# Strain normal to the plane of GaIn2As3 (I-4m2) as a function of biaxial strain in the (001) plane

The target is a strain normal to the plane of 3.05 % for GaIn2As3 (I-4m2), within 0.30 %. I varied the biaxial strain in the (001) plane and calculated each setting with PBEsol in GPAW 26.7.0. Any run would have to use one of -3, -1.5, +1.5 and +3 %.

Starting at +1.5 %, I got -1.65 %. The current value is too low. The relevant fact here is that a crystal that is stretched in a plane usually gets thinner across it. Following it, the next setting is -1.5 %. That run gives 1.58 %. Drawing a straight line through the last two points puts the target near -2.9 %. The nearest setting I can use is -3 %. It gives 3.12 %. That result meets the target within the tolerance. No further runs are needed.